The task is to pick, from 11 crystals that contain oxygen, the one whose refractive index is 2.480 within 0.030. We work through the candidates one by one, using r2SCAN in the unnamed plane-wave code.

The table below lists the minimum direct gap of each candidate, taken from earlier calculations.

```
candidate,structure,minimum direct gap (eV)
ZrO2,I4_1/amd,4.705
ScInO3,P6_3/mmc,2.956
Sr2NbAlO6,Fm-3m,3.496
Na3NbO8,I-42m,3.245
CsPH2O4,P2_1/m,6.089
HfGeO4,P6_3mc,5.190
ScVO4,I4_1/a,2.774
Ti3SnO8,Immm,2.206
BaSr3O4,Pm-3m,2.932
Cs2O,R-3m,1.872
K2TaNbO6,Fm-3m,2.243
```

When we look at earlier results for crystals that contain oxygen, a larger minimum direct gap tends to go with a lower refractive index. That gives us a sensible way to choose.

Starting with ZrO2, we get a refractive index of 2.030.

Too low. The next candidate should have a smaller minimum direct gap, so we take BaSr3O4, at 2.932 eV, and get 1.903.

For BaSr3O4 the value went the wrong way, which the rule of thumb did not predict. This shows the minimum direct gap is only part of the story, and the search continues. Since the value falls short, we look for a smaller minimum direct gap. Ti3SnO8 has 2.206 eV, and its result is 2.468.

We are now close enough to the target of 2.480, and this crystal is the one we wanted.